Adjusting strain along [0001] under uniaxial stress to obtain a given uniaxial stress for WMoSe3S (P3m1)

At which strain along [0001] under uniaxial stress does the uniaxial stress of WMoSe3S (P3m1) come to 1.006 GPa, within 0.200 GPa? I settle this with rev-vdW-DF2 calculations in VASP 6.6.1. The set of settings I can compute is fixed to -3, -1.5, +1.5 and +3 %, and no other setting can be checked.

Run 1 is at -1.5 %. It gives -0.857 GPa. The last run left the value too low. Given that more stretching needs more tensile stress, the next setting should be +1.5 %. With it I get 0.663 GPa. The last change was correct in direction but insufficient. The run at +3 % gives 1.139 GPa. This is close enough to 1.006 GPa, so no further run is needed.